## Thickness of a film with (10-10) faces required for a target minimum direct gap of ZnSe (wurtzite)

At which thickness of a film with (10-10) faces does the minimum direct gap of ZnSe (wurtzite) reach 1.703 eV, within 0.040 eV? Calculations with WC in GPAW answer this. Before these calculations, each structure was relaxed with PBEsol. Runs can be performed at 3.4, 6.9, 10.3 and 13.8 Å and at no other setting.

At 6.9 Å, the first result is 1.895 eV. Since the result is too high and the direction is not yet known, a second run at 3.4 Å follows, giving 2.518 eV. The last step moved away from the target, so 10.3 Å, on the other side, comes next: 1.720 eV. The target 1.703 eV is met within the tolerance, which ends the search after three runs.

The following table collects each run described, in chronological order.

| thickness (Å) | minimum direct gap (eV) |
|---|---|
| 6.9 | 1.895 |
| 3.4 | 2.518 |
| 10.3 | 1.720 |